Using VASP with rev-vdW-DF2, I searched for the pressure at which the volume per atom of Sn4AsClF4 (Cm) comes to 19.720 Å³, within 0.200 Å³. The runs are limited to the following settings: 0, 1.5, 3, 4.5 and 6 GPa.

Starting at 0 GPa gives 21.204 Å³. Pressure lowers the volume per atom. Given that the value is too high, 1.5 GPa is the sensible next setting, and it gives 19.852 Å³. This one is inside the tolerance, and the search ends with two runs.